Target density of PbTiO3 (R3m) and the strain along [0001] under uniaxial stress that yields it

The aim is to find the strain along [0001] under uniaxial stress that brings the density of PbTiO3 (R3m) to 7.668 g/cm³, within 0.010 g/cm³. We answer this with PBE in Quantum ESPRESSO 7.5. The available settings are limited to -2, -1, 0, +1 and +2 %.

The first run, at 0 %, gives 7.787 g/cm³.

The current value is too high. Since stretching a crystal usually lowers its density, the next run uses +2 % and gives 7.665 g/cm³.

This satisfies the tolerance, and the search concludes.

An interpolation between the runs places exactly 7.668 g/cm³ at about +1.95 %.